**Screening crystals that contain calcium for a target elastic constant C33**

To find a crystal among 9 crystals that contain calcium whose elastic constant C33 equals 52.72 GPa within 9.00 GPa, we calculated the elastic constant C33 candidate by candidate using MACE-MPA-0 in MACE 0.3.16. Values of the volume per atom for all candidates are available from earlier calculations and are listed below.

| candidate | volume per atom (Å³) |
|---|---|
| CaCoNiAs2 (I-4m2) | 16.587 |
| Ca5S4O (I4/mmm) | 21.755 |
| BaCaZn2Ge2 (P-6m2) | 25.189 |
| BaCaCu2Se4 (P4/mmm) | 25.695 |
| Ca3Li3CdPb (R-3m) | 28.023 |
| Ca2TaAlO6 (P4/mmm) | 11.911 |
| CaTiAl2O6 (P4/mmm) | 9.793 |
| CaY2CrO6 (R-3) | 13.061 |
| CaNbSO2 (P4/mmm) | 16.115 |

Earlier results for crystals that contain calcium link a larger volume per atom to a lower elastic constant C33 in most cases, and this tendency served as a guide in choosing among them. The initial calculation, for CaCoNiAs2, gives 90.05 GPa. The value exceeds the target, and we therefore selected Ca5S4O, whose volume per atom of 21.755 Å³ is larger. Its calculation gives 129.33 GPa. The result for Ca5S4O did not follow the expected trend and moved away from the target, a reminder that the volume per atom is not all that matters. The search went on from there. As the value lies above the target, the search continued with BaCaCu2Se4, which has a larger volume per atom of 25.695 Å³ and gives 67.05 GPa. This is above the target, so we turned to a crystal with a larger volume per atom, namely Ca3Li3CdPb (28.023 Å³), which gives 44.66 GPa. The crystal thus meets the target of 52.72 GPa within the tolerance and is the one the search was aimed at.